# Which thickness of a film with (001) faces brings MgO (rock salt) to the wanted band gap?

The task is to find the thickness of a film with (001) faces that brings the band gap of MgO (rock salt) to 3.49 eV, within 0.01 eV. Calculations with PBE in FLEUR answer it. At present the workflow accepts just the settings 4.3, 6.4, 8.5 and 10.6 Å.

Our first run uses 10.6 Å and returns 3.65 eV. At the outermost setting the first run gives a value that is too high. The remaining candidates all lie on one side, and the next run, with 8.5 Å, gives 3.59 eV. We keep the direction and extend the step to 6.4 Å. The result is 3.49 eV. The result matches 3.49 eV within the tolerance, and the search stops after three runs.